Which of the crystals that contain antimony has the wanted density

This search goes through 9 crystals that contain antimony to find one whose density is 6.6 g/cm³, within 0.2 g/cm³. Candidates are run one at a time with TM in VASP 6.6.1.

We already have the mean atomic mass for all candidates, as listed here.

| candidate | structure | mean atomic mass (u) |
|---|---|---|
| Ga2BiSb | P-4m2 | 117.5 |
| SiSnPb2Sb4 | I-4 | 131.0 |
| InSb | wurtzite | 118.3 |
| In2Au2SnSb | P-4m2 | 144.0 |
| Al2GaSb2P | Imm2 | 66.4 |
| AlSb | wurtzite | 74.4 |
| AlSb | zinc blende | 74.4 |
| Li3Sb | I4/mmm | 35.6 |
| MgAgSb | half-Heusler | 84.6 |

Among crystals that contain antimony, a higher mean atomic mass has mostly gone with a higher density in earlier results, and the search uses this to choose the next candidate. For the first candidate, AlSb (zinc blende), the calculation gives 4.3 g/cm³. Too low, so we choose a higher mean atomic mass. The next candidate is Ga2BiSb (117.5 u), which gives 6.6 g/cm³. That settles it after two runs: this crystal is the one we were looking for.